For MgZnTe2 (P3m1) we are looking for the biaxial strain in the (11-20) plane that gives a volume per atom of 32.61 Å³, with a tolerance of 0.08 Å³. The calculations use CHGNet 0.3.0 in the chgnet package. The settings we can run are 0, +1.5, +3 and +4.5 %, and those are the only ones available to us.

We begin at +4.5 %, which gives 32.84 Å³. Here the physics tells us where to go: stretching a crystal usually gives it more volume. Our value is too high, so we step to +1.5 % and get 32.09 Å³. The linear estimate from the last two runs is about +3.6 %. We take +3 %, the nearest setting we have, which gives 32.42 Å³. The settings +3 % and +4.5 % are next to each other, and the target of 32.61 Å³ falls between their results. Neither is close enough. The better of the two is +3 %, giving 32.42 Å³. If we join the two results with a straight line, it reaches the target at about +3.7 %.